To find the biaxial strain in its plane that brings the film height of ZrTiTe2Se2 (single layer) to 3.36 Å within 0.01 Å, runs with PBE in the unnamed plane-wave code are made at several settings. Runs could be performed at 0, +0.75, +1.5 and +3 % and at no other settings.

The search begins at +1.5 %, which gives 3.33 Å. A second run at 0 % is needed, because the value is too low and one run does not reveal which way to move. It gives 3.38 Å. A straight line through the last two runs reaches the target at about +0.60 %. The nearest available setting is +0.75 %, which gives 3.36 Å. The result falls within the tolerance, which concluded the search.

The runs described above are collected in the table below, in the order in which they were carried out.

```
strain (%)	height (Å)
1.5	3.33
0	3.38
0.75	3.36
```